Ga2In4As3P3 (Cm): adjusting biaxial strain in the (001) plane to reach a target minimum direct gap

Target: a minimum direct gap of 0.254 eV for Ga2In4As3P3 (Cm), with a tolerance of 0.004 eV. The setting to vary is the biaxial strain in the (001) plane, and the calculations use optB86b-vdW in VASP. The geometries were taken from an earlier relaxation with PBEsol. The settings available for the runs are -1.5, -1, -0.5 and 0 %, and no others.

First setting: −1 %. Result: 0.265 eV. That is too high. One run does not show which way to go, so a second run follows at 0 %. It gives 0.181 eV. With −1 % and 0 % on either side of the target, we try −0.5 % in between and get 0.252 eV. This meets the target of 0.254 eV within the tolerance. The search is complete.